Task: find the pressure at which the mean nearest-neighbour distance of Ti2SnPbO6 (P4/mmm) reaches 2.091 Å within 0.002 Å, using LDA+U calculations in SIESTA 5.4.2. The search is restricted to the settings 0, 3, 6 and 12 GPa.

Start at 0 GPa, which gives 2.112 Å.
Value too high. Since pressure usually brings the atoms closer together, next: 6 GPa, giving 2.092 Å.
This matches 2.091 Å within the tolerance. The search ends after two runs.